This example shows how to search 14 crystals that contain magnesium for a maximum zone-centre phonon frequency without LO shift of 238.61 cm⁻¹, to within 7.00 cm⁻¹, by calculating the maximum zone-centre phonon frequency without LO shift of one candidate at a time with r2SCAN in GPAW.

Earlier calculations provide the following values of the volume per atom for the candidates.

| candidate | structure | volume per atom (Å³) |
|---|---|---|
| MgSiSb2 | P3m1 | 30.646 |
| MgS | wurtzite | 22.705 |
| LiMgAuSn | F-43m | 18.275 |
| CsKMgSe2 | P-4m2 | 34.261 |
| Na2Mg3P2S | P4/mmm | 18.988 |
| Mg2Pb | antifluorite | 26.507 |
| LiMgAl | half-Heusler | 20.751 |
| MgZn3Se4 | P-4m2 | 23.487 |
| MgCdHgSe3 | P3m1 | 28.263 |
| MgAlIr2 | Heusler | 13.961 |
| MgO | rock salt | 9.333 |
| MgHg3Te4 | P-43m | 35.099 |
| MgIn2S4 | spinel | 22.460 |
| MgTe | zinc blende | 33.806 |

In earlier results for crystals that contain magnesium, the volume per atom and the maximum zone-centre phonon frequency without LO shift mostly move in opposite directions, with a larger volume per atom going with a lower maximum zone-centre phonon frequency without LO shift. This tells us which candidate to pick. The search starts with MgAlIr2, for which we obtain 365.90 cm⁻¹. We are above the target, so we go to MgCdHgSe3, whose volume per atom is larger at 28.263 Å³. This gives 287.62 cm⁻¹. Since the value is too high, we look for a larger volume per atom. CsKMgSe2 has 34.261 Å³, and its result is 255.43 cm⁻¹. Too high. Following the rule of thumb, we move to a larger volume per atom and try MgHg3Te4 (35.099 Å³), which gives 243.50 cm⁻¹. This lies within the tolerance, so we have found our crystal after four runs.